Target: volume per atom equal to 22.81 Å³ within 0.30 Å³, among 14 crystals of space group C2/m that contain tin. Method GFN1-xTB, code tblite 0.8.0, one candidate per run. Known beforehand for each candidate is its mean atomic mass:

```
candidate  mean atomic mass (u)
Ti2MoSnS8                 47.24
Ge2Sn                     87.99
SiGe2Sn                   73.01
SiGeSn2                   84.53
Si5Sn                     43.19
Si3Sn2                    64.33
Ge4Sn                     81.85
SiSn                      73.40
TiMo2SnS8                 51.25
Ge3Sn                     84.15
Si3Sn                     50.74
Ga4SnO8                   40.43
SiGeSn                    73.14
Ge5Sn                     80.31
```

The choice is guided by earlier results for crystals of space group C2/m that contain tin, where a higher mean atomic mass mostly came with a larger volume per atom.

1. First candidate: Ge3Sn, with a volume per atom of 26.16 Å³.
2. Too high, so next a crystal with a lower mean atomic mass: SiGe2Sn (73.01 u), which gives 25.45 Å³.
3. That is above target. Next is Si3Sn2, with a lower mean atomic mass of 64.33 u. Result: 25.29 Å³.
4. Too high. Moving to a lower mean atomic mass, I ran TiMo2SnS8 (mean atomic mass 51.25 u) and got 19.40 Å³.

Result after four runs: no hit. Based on the values so far and the search rule, the crystal being sought should have a mean atomic mass between 51.25 u and 64.33 u, but none of the untried candidates falls in that range. Closest was Si3Sn2 at 25.29 Å³.